The question is which of 11 crystals of space group P-3m1 reaches a volume per atom of 25.35 Å³, within 0.80 Å³. Each candidate is calculated in turn, with PET-MAD-S 1.6 in UPET.

Known mean atomic mass of the candidates:

| candidate | mean atomic mass (u) |
|---|---|
| BaSrMg4As4 | 62.2 |
| SrMg2P2 | 39.6 |
| WMo2S9 | 55.4 |
| KAgF2 | 46.2 |
| K2PtC2 | 59.5 |
| Sn2PbSe3 | 113.6 |
| Bi2Se | 165.6 |
| BaSrMg4P4 | 44.6 |
| BaSrMg4Sb4 | 80.9 |
| ZnBe2N2 | 22.3 |
| HfTi2N3 | 52.7 |

Guide for the search: in earlier results for crystals of space group P-3m1, the volume per atom is mostly larger where the mean atomic mass is higher.

1. K2PtC2 is calculated first. The volume per atom is 23.46 Å³.
2. The result is too low. Next is a crystal with a higher mean atomic mass: BaSrMg4As4, with 62.2 u. It gives 26.05 Å³.

The result is within the tolerance. This crystal is the answer. The search took two runs.